Calculations with LDA in CP2K were run to find the biaxial strain in its plane that brings the band gap of TiSn2S6 (single layer) to 0.439 eV, within 0.004 eV. Only the following settings are available for the runs: -1.5, -0.75, 0, +0.75 and +1.5 %.

The search begins at +1.5 %, which gives 0.503 eV.

A value that is too high, from a first run at an extreme setting, leaves settings on one side only. Next in line was 0 %, which gave 0.459 eV.

From a linear estimate through the last two runs, the target lies at about -0.68 %. The closest setting, -0.75 %, gives 0.437 eV.

That is close enough to 0.439 eV, so the search stops after three runs.